## Finding the right biaxial strain in the (100) plane for a chosen density in BaCaTiO4 (I4mm)

We look for the biaxial strain in the (100) plane that gives BaCaTiO4 (I4mm) a density of 4.83 g/cm³, within 0.01 g/cm³. Each run is a rigid-ion Morse calculation in LAMMPS. Runs were possible at a fixed set of settings only. These were -0.8, 0, +0.8 and +1.6 %.

A first calculation at 0 % gives 4.92 g/cm³. The current value is too high. Here the physics helps, since stretching a crystal usually lowers its density. The next setting is therefore +1.6 %. It gives 4.82 g/cm³. The target is reached, and the search ends after two runs.